### The pressure at which Bi2SO2 (Pnnm) reaches the target lattice parameter a

At which pressure does the lattice parameter a of Bi2SO2 (Pnnm) reach 3.87 Å, within 0.02 Å? Calculations with mBEEF in VASP 6.6.1 are used to find out. No setting other than 0, 4, 8, 12 and 16 GPa is available for a run.

At 0 GPa, the starting point, the result is 4.08 Å. The value so far is too high. Since pressure usually shortens the lattice parameters, the next setting is 4 GPa. It gives 3.86 Å. The search ends here, after two runs. The result is within the tolerance.